## Finding the shear strain between [11-20] and [0001] that gives InCuAg2 (P3m1) a chosen Fermi velocity

The Fermi velocity of InCuAg2 (P3m1) is to be brought to 10.685 ×10⁵ m/s, within 0.010 ×10⁵ m/s, by a suitable choice of shear strain between [11-20] and [0001]. The calculations use r2SCAN in VASP. Calculations can be run only at the settings 0, +2.25, +4.5 and +6.75 %, so the answer has to be taken from among these values.

At 0 %, the first run yields 10.851 ×10⁵ m/s. The search began at the edge of the available settings, where the result came out too high. This leaves one direction open, and the run with +4.5 % gives 10.678 ×10⁵ m/s. This is close enough to the target to fall within the tolerance, and the search finishes with two runs. Between the runs, the value would equal 10.685 ×10⁵ m/s at roughly +4.32 %.